The search covers 13 crystals that contain tantalum for a density of states near the Fermi level of 0.38 states/eV per atom, within 0.03 states/eV per atom. Each candidate is run separately with r2SCAN in GPAW.

Earlier calculations already provide the volumes per atom of the candidates, shown here:

| candidate | volume per atom (Å³) |
|---|---|
| Ta3NbC4 (C2/m) | 11.143 |
| TaPdGe (P4/nmm) | 16.882 |
| TaSiC2 (Pmm2) | 11.581 |
| Ta3Rh (Cu3Au type) | 17.181 |
| TaNb2WP4 (Amm2) | 15.550 |
| TaNbN2 (Cm) | 10.814 |
| TaRh3 (Cu3Au type) | 14.614 |
| Ta3V (Cmmm) | 17.081 |
| Ta2MoSi6 (C222) | 14.124 |
| TaSi (Cmmm) | 15.625 |
| HfTa2Si6 (C222) | 14.961 |
| ZrTaNb2N4 (P-6m2) | 10.909 |
| TaNbWMoN4 (Pmm2) | 10.456 |

For crystals that contain tantalum, earlier results suggest that the density of states near the Fermi level is mostly higher where the volume per atom is larger, so the choice follows the volume per atom.

First candidate: TaNb2WP4, with a density of states near the Fermi level of 0.30 states/eV per atom. To go up, the next choice is TaSi, whose volume per atom of 15.625 Å³ is larger. It gives 0.39 states/eV per atom. The result meets the target of 0.38 states/eV per atom, which ends the search with this crystal.